For GaInP2 (Pmc2_1), we want to find the share of P replaced by As at which the lattice parameter a comes to 4.187 Å, within 0.008 Å. We answer this with calculations using PBE in VASP. Only the following settings are open to us for calculations: 0, 25, 50, 75 and 100 %. Any answer must come from one of these.

As a starting point we choose 25 %, and the calculation gives 4.080 Å. So far the value is too low. To learn which way to move, we need a second point, and we take it at 50 %. The result is 4.128 Å. The last two runs define a straight line, and that line reaches the target near 81 %. The closest setting on offer is 75 %. It gives 4.163 Å. A straight line through the last two runs reaches the target at about 92 %. The nearest setting available is 100 %, and it gives 4.201 Å. The search ends without a matching setting. The target of 4.187 Å lies between the results for 75 % and 100 %, which are neighbouring settings, but neither result is within the tolerance. The closer of the two is 100 %, with 4.201 Å. A straight line between the two results would reach the target at about 91 %.

The table below lists every run described above, in the order in which it was made.

| share replaced (%) | a (Å) |
|---|---|
| 25 | 4.080 |
| 50 | 4.128 |
| 75 | 4.163 |
| 100 | 4.201 |